This entry seeks the strain along [1-100] under uniaxial stress at which Co5Cu (P-62m) has a volume per atom of 10.59 Å³. A deviation of 0.01 Å³ is accepted. The runs use PBEsol in VASP 6.6.1. The permitted settings are 0, +1.2, +2.4 and +3.6 %. Runs at other settings are not possible.

A first calculation at 0 % yields 10.49 Å³. The result up to now is too low. The relevant fact is that stretching a crystal usually gives it more volume. This points toward +1.2 %. At +1.2 % the value is 10.54 Å³. A linear estimate from the last two runs puts the target near +2.4 %. The run is made at +2.4 %, the closest setting. The result is 10.59 Å³. This value counts as a match for the target of 10.59 Å³. The search ends here.